The pressure is sought at which CdCu2SnSe4 (I-42m) has a density of 5.789 g/cm³ (tolerance 0.020 g/cm³). Runs are done with r2SCAN in VASP 6.6.1. Only 0, 1, 2 and 4 GPa are available as settings for the runs.

A first run at 4 GPa gives a value of 6.029 g/cm³. Status: the value is too high. It is known that pressure raises the density. Setting 1 GPa lies on the side this indicates, and its result is 5.782 g/cm³. The search ends here, since the result is close enough to the target. Total: two runs. From the runs, the setting for exactly 5.789 g/cm³ is estimated by interpolation at about 1.09 GPa.